Among 8 crystals of three elements, we looked for an elastic constant C33 of 234.7 GPa to within 9.0 GPa, calculating one candidate at a time with MACE-MPA-0 in MACE. The table below lists the volume per atom of each candidate, taken from earlier calculations.

| candidate | structure | volume per atom (Å³) |
|---|---|---|
| CoCuPt | P6_3/mmc | 13.273 |
| NaCaSb | P4/nmm | 33.711 |
| CoCuSi4 | R-3m | 13.809 |
| NaGdGa6 | P4/mmm | 19.618 |
| SrCd2Bi2 | P-3m1 | 33.142 |
| ZnPt5Si | P4/mmm | 15.409 |
| ZnSiSe3 | R3c | 21.329 |
| ZrPdSi | P-62m | 16.573 |

We used a trend from earlier results for crystals of three elements: those with a larger volume per atom mostly have a lower elastic constant C33.

1. We started with NaGdGa6, which gave 69.0 GPa.
2. Too low. The next candidate, CoCuPt, had a smaller volume per atom of 13.273 Å³ and came out at 375.4 GPa.
3. A straight line through the last two results put the target at a volume per atom of about 16.187 Å³. The nearest remaining candidate was ZrPdSi (16.573 Å³), which gave 237.4 GPa.

That matched the target of 234.7 GPa, and no further crystals were checked.